Task: tune the strain along [0001] under uniaxial stress until Ta3Nb5N8 (P3m1) has a volume per atom of 10.919 Å³, within 0.005 Å³. All runs are r2SCAN in VASP 6.6.1. The available settings are limited to 0, +0.5, +1 and +1.5 %, and the answer must be sought among these.

At 0 % the first run comes out at 10.845 Å³. +0.5 % is the next setting to try, since the current value is too low and stretching a crystal usually gives it more volume. It comes out at 10.881 Å³. Drawing a straight line through the last two points puts the target near +1.03 %. So next is +1 %: 10.918 Å³. This falls within the tolerance of the target, and the search ends after three runs.